In-plane stress of W4SeS7 (R3m) as a function of biaxial strain in the (0001) plane

The aim is to find the biaxial strain in the (0001) plane at which W4SeS7 (R3m) has an in-plane stress of -3.0 GPa, within 0.3 GPa. The in-plane stress is calculated with PBE+D3(BJ) in the unnamed plane-wave code. The available settings are limited to -1, -0.5, +0.5 and +1 %.

A first calculation at +0.5 % gives 1.4 GPa. It is known that more stretching needs more tensile stress. With the value so far too high, the search moves to -0.5 %, which yields -1.5 GPa. A straight line through the last two runs reaches the target at about -1.02 %. The nearest available setting is -1 %, which gives -3.0 GPa. This run is within the tolerance, and the search concludes after three runs.